## Finding a crystal with a chosen c-axis lattice thermal conductivity at 300 K among crystals that contain gallium

Among 14 crystals that contain gallium, one with a c-axis lattice thermal conductivity at 300 K of 68 W/(m K) is wanted. Results within 3 W/(m K) count as a match. The c-axis lattice thermal conductivity at 300 K comes from PBEsol calculations in VASP 6.6.1, done for one candidate after another. Earlier calculations give the Debye temperature for every candidate. We collect them in the following table.

| candidate | structure | elastic Debye temperature (K) |
|---|---|---|
| Al2GaInN4 | P-42m | 616.8 |
| Al2GaIn2P5 | R3m | 384.2 |
| Al2GaSb3 | P3m1 | 271.6 |
| Al3GaIn2Sb6 | P3m1 | 236.3 |
| GaIn2AsP2 | I-4m2 | 301.5 |
| Al3Ga2InSb6 | P3m1 | 247.8 |
| Ga2CdS4 | I-4 | 279.2 |
| MgGa2GeN4 | I-4 | 621.2 |
| Ga2InAsP2 | P3m1 | 342.8 |
| Ga2InN3 | P3m1 | 500.1 |
| Ga2SbP | P-4m2 | 317.9 |
| GaBAs2 | R3m | 437.4 |
| ScGaIn2N4 | R-3m | 561.0 |
| GaInAs2 | P-4m2 | 272.2 |

The choice of candidate follows earlier results. For crystals that contain gallium, the Debye temperature and the c-axis lattice thermal conductivity at 300 K mostly rise together.

I started with Ga2CdS4. The calculation gives 8 W/(m K). The result falls short of the target. The next crystal needs a higher Debye temperature. MgGa2GeN4 fits this with 621.2 K. Its result is 75 W/(m K). A linear estimate from the last two results gives a Debye temperature of about 585.5 K. The closest remaining candidate is ScGaIn2N4, at 561.0 K. Its result is 3 W/(m K). Following a linear estimate, the target should lie at a Debye temperature of about 615.3 K. No remaining crystal is closer to this than Al2GaInN4, at 616.8 K. Its result is 69 W/(m K). This crystal meets the target. No further candidates need to be checked.